## A search of crystals of space group Fmmm for a given longitudinal speed of sound

The target is a longitudinal speed of sound of 4.17 km/s, within 0.10 km/s, among 13 crystals of space group Fmmm. Calculations with PET-OMAD-S in UPET were done for one candidate at a time.

Earlier calculations give the mean nearest-neighbour distance for every candidate, as shown in the following table.

```
candidate  mean nearest-neighbour distance (Å)
CaCu2Si2                                 2.508
ZrTa2                                    2.811
SrGa4                                    2.712
HfTaSi                                   2.647
Mg3W2                                    2.733
Pt6Si2Ge                                 2.473
LaCu2Si2                                 2.548
TaW2Si6                                  2.620
Ti2Zn3Rh3                                2.598
W2MoSi6                                  2.592
VW2                                      2.626
NbMo2                                    2.703
BaAl2Ga2                                 2.807
```

Earlier results for crystals of space group Fmmm show that those with a larger mean nearest-neighbour distance mostly have a lower longitudinal speed of sound, and this was used to guide the choice of candidates.

First, ZrTa2 was calculated, and the result is 3.51 km/s.

As this is too low, a crystal with a smaller mean nearest-neighbour distance was needed, and Mg3W2, at 2.733 Å, gives 4.65 km/s.

The value is above the target, so the next candidate has a larger mean nearest-neighbour distance. This is BaAl2Ga2 (2.807 Å), which gives 4.12 km/s.

Since this is within the tolerance, the search ended here with the crystal that was being looked for, having needed three runs.